The question for ZnPbP2 (I-42d) is at which biaxial strain in the (001) plane its mean nearest-neighbour distance reaches 2.4640 Å, within 0.0010 Å. We answer it with HISS calculations in the unnamed plane-wave code. Only the settings 0, +1, +2 and +3 % are available for runs.

A first run at 0 % yields 2.4356 Å. Our current value was too low. Physics helps here: stretching a crystal usually moves its atoms apart. That fixes the side of the next setting, +2 %, and the run there gave 2.4545 Å. Drawing a straight line through the last two results puts the target at roughly +3.0 %. The next run was therefore at +3 %, the nearest available setting, and gives 2.4639 Å. This result is inside the tolerance, so the search is complete.